Using PBE in GPAW, I calculate the effective electron mass of 10 crystals that contain tin one by one until one comes to 0.29 mₑ, within 0.02 mₑ.

For each candidate, the minimum direct gap is known from earlier work, and I collect the values in the following table.

```
candidate   structure  minimum direct gap (eV)
Ge2SnTe2S          Cm                    0.599
MgSn2PbO6          R3                    2.257
ZrSn2Pb3O9       Pmm2                    1.831
CsKSnCl6        F-43m                    2.574
GeSnO4            I-4                    2.953
ZrHfSnO6         P3m1                    3.074
CdSi2SnO7          C2                    2.796
Si2GeSnO8        Cmm2                    2.112
CsSnPbF5         Fmmm                    3.342
Si3SnC4          Amm2                    1.311
```

In earlier results for crystals that contain tin, the minimum direct gap and the effective electron mass mostly rise together: a larger minimum direct gap usually means a larger effective electron mass. I let this guide the search. I start with ZrSn2Pb3O9. The calculation gives 0.38 mₑ. Too high. The next candidate should have a smaller minimum direct gap, so I pick Si3SnC4 (1.311 eV), which gives 0.29 mₑ. With this result I have found the crystal I was looking for.